The goal is the biaxial strain in the (11-20) plane at which CdPbTe2 (R-3m) has a density of 7.89 g/cm³, to within 0.01 g/cm³. Runs use PET-OMAD-S in UPET 0.3.1. Only the settings -0.5, 0, +0.5 and +1 % are available for runs.

The search begins at 0 %, with a result of 7.97 g/cm³. The value so far is too high. Since stretching a crystal usually lowers its density, the next setting is +1 %, which gives 7.89 g/cm³. This matches the target of 7.89 g/cm³ within tolerance. The search stops after two runs.